Which of these 12 crystals of space group P3m1 has a minimum direct gap of 3.04 eV, within 0.10 eV? To find out, I calculate the minimum direct gap for one candidate at a time with LDA in Quantum ESPRESSO 7.5. The structures used here come from an earlier relaxation with r2SCAN, not with the method used for these values.

The table below gives the known mean atomic mass of each candidate.

| candidate | mean atomic mass (u) |
|---|---|
| Al3GaIn2N6 | 38.7 |
| CdZnS2 | 60.5 |
| Al3GaB2N6 | 21.4 |
| ZnS | 48.7 |
| Mg3Se2S | 43.8 |
| Mg3Cd3Te5Se | 93.9 |
| YSc3Al2O9 | 28.1 |
| ZnCdTe2 | 108.2 |
| YScInN3 | 48.5 |
| Zn7CdO8 | 43.6 |
| AlIn3N4 | 53.4 |
| GeC | 42.3 |

Among crystals of space group P3m1, a higher mean atomic mass has mostly gone with a smaller minimum direct gap in earlier results. That helped decide which candidate to try.

The first calculation, for Mg3Se2S, gave 2.45 eV. Too low, so the search moved to a lower mean atomic mass. The next candidate, YSc3Al2O9 with 28.1 u, gave 3.01 eV. Since that is close enough to 3.04 eV, this crystal is the one the search was meant to find, and the search ends after two runs.